This search targets a maximum zone-centre phonon frequency without LO shift of 1925.22 cm⁻¹ (within 30.00 cm⁻¹) among 8 crystals of space group Fm-3m that contain hydrogen. I calculate candidates one by one with MACE-MPA-0 in MACE.

Earlier calculations give the volume per atom for each candidate, as summarised below.

| candidate | volume per atom (Å³) |
|---|---|
| LaH3 | 10.8 |
| Mg2FeH6 | 7.2 |
| Cs2ScInH6 | 19.2 |
| Sr2FeH6 | 11.3 |
| Ca2FeH6 | 9.4 |
| FePb2H6 | 10.9 |
| FeSn2H6 | 10.6 |
| Ca2OsH6 | 10.6 |

In earlier results for crystals of space group Fm-3m that contain hydrogen, candidates with a larger volume per atom mostly showed a lower maximum zone-centre phonon frequency without LO shift. I choose the next candidate accordingly.

1. FePb2H6 is calculated first and gives 1642.44 cm⁻¹.
2. With the result below the target, I move to Mg2FeH6, whose volume per atom of 7.2 Å³ is smaller. The calculation gives 1912.30 cm⁻¹.

The calculation for Mg2FeH6 gives 1912.30 cm⁻¹ and thus meets the target. In total, I needed two runs.